# Which of the crystals of space group P4/nmm has the wanted Debye temperature

The search covers 12 crystals of space group P4/nmm and seeks a Debye temperature of 365.9 K, within 7.0 K. Each step is one PET-OMAD-S calculation in UPET 0.3.1. Known mean nearest-neighbour distances of the candidates, from earlier calculations:

| candidate | mean nearest-neighbour distance (Å) |
|---|---|
| CaClF | 2.531 |
| NaBe2Ge2 | 2.453 |
| V2Pd | 2.555 |
| HfAu | 2.827 |
| LaAuSb2 | 3.034 |
| MgAlSi | 2.642 |
| MgSc2AlAg4 | 2.826 |
| TaSiGe | 2.596 |
| KMgP | 2.878 |
| TiWN | 2.162 |
| YAgSb2 | 2.968 |
| TaMo | 2.741 |

Guide: among crystals of space group P4/nmm, earlier results link a larger mean nearest-neighbour distance with a lower Debye temperature in most cases.

1. Starting with TiWN, the calculation gives 426.8 K.
2. Too high, so next a crystal with a larger mean nearest-neighbour distance: NaBe2Ge2, at 2.453 Å. It gives 412.8 K.
3. The value exceeds the target, so the choice moves to a larger mean nearest-neighbour distance. TaSiGe (2.596 Å) gives 400.8 K.
4. The last two results give a linear estimate of about 3.012 Å for the mean nearest-neighbour distance. Among the rest, LaAuSb2 (3.034 Å) is nearest. It gives 201.3 K.
5. A straight line through the last two results puts the target at a mean nearest-neighbour distance of about 2.673 Å. Of those left, MgAlSi (2.642 Å) is nearest and gives 358.7 K.

After five runs, the search ends without a match. The results so far and the rule that guided the search put the wanted mean nearest-neighbour distance between 2.596 Å and 2.642 Å, but no untried candidate falls in that range. The closest result was that of MgAlSi, at 358.7 K.